We want the volume per atom of Ga2InSbAs2 (P3m1) to come to 26.522 Å³, within 0.030 Å³, and ask which strain along [1-100] under uniaxial stress achieves this. The answer comes from PBEsol calculations in VASP 6.6.1. The choice is restricted to -2.4, -1.2, 0, +1.2 and +2.4 %, since these are the only settings at which a run can be made.

Our first calculation is made at −1.2 %. It gives 26.358 Å³. So far the value is too low. Physics gives a clear hint here: stretching a crystal usually gives it more volume. Following that hint, we move to +1.2 % and obtain 26.672 Å³.

A linear estimate from the last two runs puts the target near +0.1 %. The nearest setting we can use is 0 %, and it gives 26.517 Å³. The search is finished, since this value is close enough to 26.522 Å³. It took three runs.